# Crystals of space group Cmmm screened by mean nearest-neighbour distance

We look for a mean nearest-neighbour distance of 2.254 Å, within 0.040 Å, among 11 crystals of space group Cmmm. The mean nearest-neighbour distance is calculated with PET-MAD-S 1.6 in UPET, one candidate at a time. We do not need to calculate the mean atomic mass. It is known for all candidates:

| candidate | mean atomic mass (u) |
|---|---|
| Hf3TiC4 | 78.9 |
| ZnCd3S4 | 66.4 |
| AgBiF4 | 65.5 |
| TaWMo4 | 124.8 |
| V2O5 | 26.0 |
| CsScI4 | 114.2 |
| HfSiO4 | 45.1 |
| TaVSe5 | 89.5 |
| Ta3W | 181.7 |
| ZrHfSe4 | 97.6 |
| Ti4CN | 36.2 |

We can lean on earlier results for crystals of space group Cmmm. In those, crystals with a higher mean atomic mass mostly had a larger mean nearest-neighbour distance. The choice follows this trend.

1. First up is TaVSe5, with a mean nearest-neighbour distance of 2.379 Å.
2. That is too high. So next we pick a crystal with a lower mean atomic mass: Hf3TiC4, at 78.9 u. It gives 2.268 Å.

That is close enough to 2.254 Å. This crystal is the one we wanted.